Matching a set formation energy among crystals that contain scandium

Which of 12 crystals that contain scandium has a formation energy of -1.1550 eV/atom, within 0.1000 eV/atom? The formation energy is calculated with PBEsol in Quantum ESPRESSO, one candidate at a time.

For each candidate, the volume per atom from earlier calculations is as follows.

```
candidate	volume per atom (Å³)
NaScO2 (I4_1/amd)	11.155
ScAl3 (Cu3Au type)	16.834
Ba2ScZrO6 (Fm-3m)	14.483
ScAlGa2N4 (P-4m2)	11.828
Y3Sc2InN6 (P2/m)	13.002
Sc2AgSnN4 (P-6m2)	13.658
MgScGaO4 (R3m)	11.190
ScCd (CsCl type)	21.183
ScAlAg2 (Heusler)	17.236
ScGaCu2O4 (P-31m)	11.717
ScAl2N3 (Immm)	9.348
Na2ScAuF6 (Fm-3m)	16.761
```

The choice is guided by earlier results for crystals that contain scandium: where the volume per atom is larger, the formation energy is mostly higher as well. For ScCd, the first candidate, the result is -0.3325 eV/atom. Too high, so next is ScAlAg2, with its smaller volume per atom (17.236 Å³). It comes out at -0.3756 eV/atom. Above the target. A smaller volume per atom is tried with Ba2ScZrO6 (14.483 Å³), which gives -3.1261 eV/atom. A straight line through the last two results puts the target at a volume per atom of about 16.456 Å³. Of those left, Na2ScAuF6 comes nearest (16.761 Å³) and gives -2.5086 eV/atom. The result falls short, so the search moves to a larger volume per atom: ScAl3 (16.834 Å³) yields -0.4828 eV/atom. No match found. The expected volume per atom runs from 16.761 Å³ to 16.834 Å³, based on the results so far and the search rule. No untried candidate lies in this interval. The nearest result was that of ScAl3, at -0.4828 eV/atom.